Goal: a density of 10.017 g/cm³ for PdPtSi2 (Pmn2_1), within 0.004 g/cm³, by choosing the strain along [100] under uniaxial stress. Method: PET-MAD-S 1.6, run in UPET 0.3.1. Only the settings -3, -2, -1 and 0 % are open to us.

At 0 %, the first run yields 9.961 g/cm³. At this point the value is too low. A known fact helps here: stretching a crystal usually lowers its density. It points the search toward -2 %. The value for -2 % is 10.018 g/cm³. That result is close enough to the target of 10.017 g/cm³. The search stops here. Interpolation gives about -1.96 % as the setting for exactly 10.017 g/cm³.